At which pressure does the volume per atom of ScTaGe2O6 (Fm-3m) reach 12.248 Å³, within 0.050 Å³? We answer this with PBE calculations in GPAW 26.7.0. Calculations can be done at 0, 4, 8, 12 and 16 GPa only.

We start at 0 GPa. The result is 13.068 Å³. The current result is too high. It is known that pressure lowers the volume per atom. This points to 8 GPa, which gives 12.496 Å³.

A linear estimate from the last two runs puts the target near 11.5 GPa. We run at 12 GPa, the closest setting, and get 12.255 Å³. This lies within the tolerance. The search stops here, after three runs.